The question is at which share of O replaced by S the lattice parameter c of Si2SnO6 (C2) reaches 6.2024 Å, within 0.0700 Å. Calculations with PBE+D3 in SIESTA are used to answer it. The accessible settings are limited to 0, 50, 83.3 and 100 %, and the answer is therefore confined to these values.

The initial run at 83.3 % returned 6.7751 Å. The value exceeds the target, and one run alone does not indicate the direction. A second run at 0 % gave 5.6608 Å.

A linear estimate from the last two results places the target near 40 %. The run at 50 %, the closest setting available, gave 6.2230 Å. This result falls within the accepted tolerance around the target of 6.2024 Å. No further setting was tested.